Selecting among crystals that contain selenium by band gap

Which of 12 crystals that contain selenium has a band gap of 5.867 eV, within 0.100 eV? The band gap is determined for one candidate at a time with VASP using DD-r2SCANH. The geometries entering these calculations stem from an earlier relaxation with r2SCAN. The following table records the mean atomic mass, already known for every candidate.

```
candidate,mean atomic mass (u)
AlAgSiTe2Se2 (C2),82.3
Se2C (C222_1),56.7
AlAuSeS (I2_12_12_1),83.7
Ga2Se3 (I4_1md),75.3
Mg4SeO3 (Pm-3m),28.0
Zn2CdSeS2 (I-4m2),64.4
CdSe (zinc blende),95.7
GeSe2 (C222_1),76.9
Mg4Se3O (Pm-3m),43.8
WSeO6 (R-3),44.9
SeO3 (R-3c),31.7
MgSe (zinc blende),51.6
```

Since earlier results for crystals that contain selenium show that those with a higher mean atomic mass mostly have a smaller band gap, the mean atomic mass of each candidate offered a guide to where its band gap would lie.

The search starts with Mg4Se3O, for which the calculation gives 3.091 eV. Too low a result leads next to Mg4SeO3, whose mean atomic mass of 28.0 u is lower, and the calculation gives 5.833 eV. The crystal thus satisfies the requirement, and the search concluded after two runs.